For Mg2SiSnO6 (R3), the volume per atom is to reach 10.41 Å³, within 0.02 Å³. The biaxial strain in the (10-10) plane needed for this is found with rigid-ion Morse calculations in LAMMPS 22 Jul 2025. The calculations cover only the settings 0, +0.75, +1.5 and +2.25 %.

At 0 %, the first run gives 10.32 Å³. So far the value is too low. It is known that stretching a crystal usually gives it more volume. The search therefore moves to +0.75 %, which gives 10.42 Å³. This is within the tolerance. The search ends here.